The aim was a density of 5.945 g/cm³ for HfSi2GeO8 (I-4m2), within 0.010 g/cm³, by varying the biaxial strain in the (001) plane. Calculations used MACE-MPA-0 in MACE 0.3.16. Only -3, -2, -1 and 0 % are available as settings for the runs.

Starting at 0 %, we obtain 5.876 g/cm³.

The current result is too low. Because stretching a crystal usually lowers its density, the search moved to -1 %, which gave 5.949 g/cm³.

This is within the tolerance, and the search ends.